For Na (bcc), the pressure is varied until the Poisson's ratio comes to 0.4162 within 0.0040. Method: PBEsol, program: VASP. No settings other than 0, 2, 4, 6 and 8 GPa can be run.

The search begins at 0 GPa, which gives 0.3397. The first run was made at an end of the available range and gave a value that was too low, so only settings on one side remain. 4 GPa was run next and gave 0.3902.

The last two runs, joined by a straight line, put the target near 6.1 GPa. At 6 GPa, the nearest available setting, 0.4023 is obtained. By a straight line through the two latest results, the target lies at about 8.3 GPa. The run at 8 GPa, nearest to it, gives 0.4134. The result lies within the tolerance of the target, so the search was ended after four runs.

All runs are collected below in the order performed.

```
pressure (GPa)  Poisson's ratio
0                        0.3397
4                        0.3902
6                        0.4023
8                        0.4134
```